The aim is to find the strain along [001] under uniaxial stress at which the volume per atom of LuVO4 (I4_1/amd) comes to 13.344 Å³, within 0.010 Å³, using PBE calculations in the unnamed code. The accessible settings are limited to 0, +1.5, +3 and +4.5 %, and no intermediate values can be run.

At 0 %, the first run gives 13.113 Å³. So far the result is too low, and stretching a crystal usually gives it more volume. This points to +1.5 % as the next setting, which yields 13.191 Å³.

Using a straight line through the last two runs, the estimate is about +4.4 %. The nearest setting, +4.5 %, yields 13.348 Å³. After three runs, the search ends at +4.5 %, where the result of 13.348 Å³ meets the target of 13.344 Å³.